Calculations with PBEsol in VASP are used to find at which pressure the mean nearest-neighbour distance of VWO5 (I4mm) comes to 1.794 Å, within 0.001 Å. The choice of setting is limited to 0, 1.5, 3 and 4.5 GPa.

The search begins at 0 GPa, which gives 1.813 Å. The current result is too high. It is known that pressure usually brings the atoms closer together. This points to 1.5 GPa, which gives 1.806 Å. A straight line through the last two runs reaches the target at about 4.1 GPa. The nearest available setting is 4.5 GPa. It gives 1.794 Å. The result meets the target of 1.794 Å within the tolerance. The search ends after three runs.

All runs described above are listed here in order.

```
pressure (GPa),mean nearest-neighbour distance (Å)
0,1.813
1.5,1.806
4.5,1.794
```